We want the pressure at which the lattice parameter b of CdGeSn2O4 (Cm) reaches 4.6694 Å, within 0.0040 Å. optB88-vdW calculations in CP2K answer this. Our data set gives results at 0, 1.5, 3 and 4.5 GPa only.

Run one uses 0 GPa and yields 4.7414 Å. Our current result is too high. Because pressure usually shortens the lattice parameters, we choose 1.5 GPa next. That run gives 4.7177 Å. The linear estimate from the last two runs is about 4.6 GPa. The nearest setting we can use is 4.5 GPa. The result is 4.6683 Å. That is close enough to 4.6694 Å, and we stop here after three runs.